Which of the 9 crystals of three elements has a minimum direct gap of 0.6 eV, within 0.1 eV? To answer this, candidates were calculated one after another with PBE in Quantum ESPRESSO. Prior to these calculations, all structures were relaxed with PBEsol. The following table gives the known mean atomic mass of each candidate.

```json
[
  {"candidate": "Na5In3O4 (Pm)", "mean atomic mass (u)": 43.6},
  {"candidate": "ScBiO3 (Cc)", "mean atomic mass (u)": 60.4},
  {"candidate": "In5As2P3 (I-4m2)", "mean atomic mass (u)": 81.7},
  {"candidate": "Hf2SN2 (P6_3/mmc)", "mean atomic mass (u)": 83.4},
  {"candidate": "AlInO3 (R3c)", "mean atomic mass (u)": 38.0},
  {"candidate": "CsCdCl3 (cubic perovskite)", "mean atomic mass (u)": 70.3},
  {"candidate": "CdSO4 (Pmn2_1)", "mean atomic mass (u)": 34.7},
  {"candidate": "ZnCd2Se3 (P3m1)", "mean atomic mass (u)": 87.9},
  {"candidate": "KSnAs (P6_3mc)", "mean atomic mass (u)": 77.6}
]
```

For crystals of three elements, previous calculations indicate that those with a higher mean atomic mass mostly have a smaller minimum direct gap, and the next candidate was chosen on this basis.

The initial candidate was In5As2P3, whose minimum direct gap came out at 0.2 eV. To raise the value, a candidate with a lower mean atomic mass was selected. KSnAs, with 77.6 u, gave 0.5 eV. As the value lies within the tolerance, this is the crystal sought, found after two runs.